This search looks for the strain along [0001] under uniaxial stress that gives ZnS (P6_3mc) a uniaxial stress of −2.466 GPa, within 0.200 GPa. Each run is a calculation with SevenNet-0 in SevenNet. Runs were possible at a fixed set of values, namely -2.4, -1.2, +1.2 and +2.4 %.

A first run at +1.2 % returns 1.254 GPa. The value stands too high at this point. Because more stretching needs more tensile stress, the right move is clear. The search goes to −2.4 %. There it finds −2.451 GPa. This result is close enough to the target of −2.466 GPa. The search is over after two runs.